Which of 11 crystals that contain antimony has an effective electron mass of 0.416 mₑ within 0.020 mₑ? The effective electron mass is calculated with WC in FLEUR, one candidate at a time. Prior to these calculations, the structures were relaxed with PBE.

Earlier calculations give the following values of minimum direct gap for the candidates.

| candidate | minimum direct gap (eV) |
|---|---|
| Pb2SbBr (P3m1) | 0.7 |
| K2LiSb (Cmcm) | 0.9 |
| Li2TaSbO6 (R-3) | 3.3 |
| Pb2SbCl (P3m1) | 0.7 |
| Sr4Sb2O (I4/mmm) | 1.1 |
| Al2SbP (R3m) | 0.3 |
| ScSbO4 (Cmmm) | 1.4 |
| Al4Sb3As (P-43m) | 0.8 |
| K2CuSb (Cmcm) | 1.2 |
| K2AgSb (Cmcm) | 1.3 |
| ZrCoSb (half-Heusler) | 1.7 |

Since earlier results for crystals that contain antimony show that a larger minimum direct gap mostly goes with a larger effective electron mass, the choice follows this trend. The search begins with Pb2SbBr, with an effective electron mass of 0.368 mₑ. The value falls short of the target, so Al4Sb3As, with a larger minimum direct gap of 0.8 eV, comes next and gives 0.166 mₑ. The result for Al4Sb3As moved away from the target, against the rule of thumb, so the minimum direct gap is not all that counts. The search continues. A larger minimum direct gap should raise the result, so K2CuSb (1.2 eV) is calculated next, giving 0.417 mₑ. This crystal matches the target of 0.416 mₑ within tolerance and is the one sought, found after three runs.